### MnFeNi5Pt (Pmmm): biaxial strain in the (001) plane required for a target mean nearest-neighbour distance

For MnFeNi5Pt (Pmmm), the aim is a mean nearest-neighbour distance of 2.464 Å, within 0.004 Å, by adjusting the biaxial strain in the (001) plane. Each run is calculated with PBEsol in the unnamed code. Runs could be performed at -4.5, -3, -1.5 and 0 % and at no other settings.

The initial run at 0 % yields 2.475 Å.

The value so far is too high. Since stretching a crystal usually moves its atoms apart, the next setting is -1.5 %, which gives 2.466 Å.

With this value inside the tolerance, no further runs are needed.